## Tuning the mean nearest-neighbour distance of ZrHf3O8 (Pmm2) by biaxial strain in the (100) plane

At which biaxial strain in the (100) plane does the mean nearest-neighbour distance of ZrHf3O8 (Pmm2) reach 2.0672 Å, within 0.0007 Å? Calculations with MACE-MPA-0 in MACE answer this. Calculations can be done for -2.4, -1.2, 0, +1.2 and +2.4 % and for no other setting.

We start at -1.2 %. The result is 2.0650 Å. The value is below the target. The direction is not yet known, so a second run follows at +1.2 %. It gives 2.0586 Å. A linear estimate from the last two runs points to about -2.0 %. We run at -2.4 %, the closest setting available. The result is 2.0675 Å. This falls within the tolerance of the target value, 2.0672 Å. The search ends after three runs.